Among 11 crystals that contain nickel, a crystal is sought with a density of 7.0 g/cm³, within a tolerance of 0.2 g/cm³. The density of each candidate is calculated in turn with PET-OMat-S, using UPET.

Known values of the mean atomic mass for all candidates are collected in the table below.

```
candidate           mean atomic mass (u)
Ni2PdPt (I4/mmm)                     105
CoNi2Sn6 (Immm)                       99
Ta6AlNi (Pm-3)                       146
NiC (Cmcm)                            35
NiSe (zinc blende)                    69
NiPtGe2 (Pmn2_1)                     100
FeCoNi8PdPt (Pm)                      74
Zn2GaInNi4 (Pmmm)                     69
NiRhBiAs (P3m1)                      111
AlNi2Sb (Pmn2_1)                      67
NiRuSi2 (P2_1)                        54
```

Earlier results for crystals that contain nickel show that those with a higher mean atomic mass mostly have a higher density, and this guides the choice of candidates.

The first candidate is NiPtGe2, for which the density comes out as 10.7 g/cm³.

Being too high, this value points to a crystal with a lower mean atomic mass. NiRuSi2, with 54 u, is calculated next and gives 7.3 g/cm³.

The result lies above the target. A candidate with a lower mean atomic mass is therefore selected, namely NiC, at 35 u, and its calculation yields 7.1 g/cm³.

This identifies the crystal sought, and the search concludes after three runs.